Which of 11 crystals with the wurtzite structure comes to a lattice parameter c of 5.4390 Å, within 0.1000 Å, was determined through successive PBE+D3(BJ) calculations in GPAW, one candidate per run.

For all candidates, the mean atomic mass is known beforehand, as shown below.

\begin{tabular}{lr}
\hline
candidate & mean atomic mass (u) \\
\hline
MgTe & 76.0 \\
InSb & 118.3 \\
AlSb & 74.4 \\
AuBr & 138.4 \\
BiSe & 144.0 \\
CuO & 39.8 \\
GaP & 50.3 \\
CdO & 64.2 \\
HgS & 116.3 \\
CdS & 72.2 \\
InN & 64.4 \\
\hline
\end{tabular}

Among crystals with the wurtzite structure, a higher mean atomic mass has in earlier results mostly gone with a larger lattice parameter c, which served as a guide in choosing the next candidate. For InSb, the first crystal calculated, the lattice parameter c is 7.5812 Å. Since the value exceeds the target, the next candidate is GaP, whose mean atomic mass is lower at 50.3 u. Its result is 6.3761 Å. The value being too high, the search turns to CuO, which has a lower mean atomic mass (39.8 u). Its calculated value is 5.4061 Å. Its result meets the target of 5.4390 Å within the tolerance, which identifies it as the crystal sought.